# Search among crystals of four elements for a given mean nearest-neighbour distance

Which of 15 crystals of four elements has a mean nearest-neighbour distance of 2.5055 Å, within 0.0200 Å? Candidates are calculated one after another with PBE+D3(BJ)-ATM, run in the unnamed code.

Known in advance for all candidates is the mean atomic mass, given in the following table.

```
candidate,mean atomic mass (u)
BaSrHf2O6 (P4/mmm),68
ZrTiSe2S2 (P3m1),60
NbCu3Se3S (R3m),69
GaAgSeS (P3m1),72
Al2GaInN4 (P-6m2),37
HfTi2CN2 (Imm2),52
AlGaIn2S6 (P-6m2),52
GaTlSeS (P3m1),96
Al2In2AsP3 (Cmm2),56
ScBiS2O (P4/nmm),67
Ti2RuCN2 (Imm2),39
GaInSeS (P3m1),74
MgZnAsF (P3m1),46
Ga2In2AsP3 (Cmm2),67
AlGaIn2Se6 (P-6m2),80
```

Among crystals of four elements, a higher mean atomic mass has mostly gone with a larger mean nearest-neighbour distance in earlier results. The choice is guided by this.

1. The search starts with NbCu3Se3S, for which a mean nearest-neighbour distance of 2.3614 Å is obtained.
2. Too low. Next comes GaInSeS, whose mean atomic mass is higher (74 u). Result: 2.5097 Å.

The crystal sought has been found.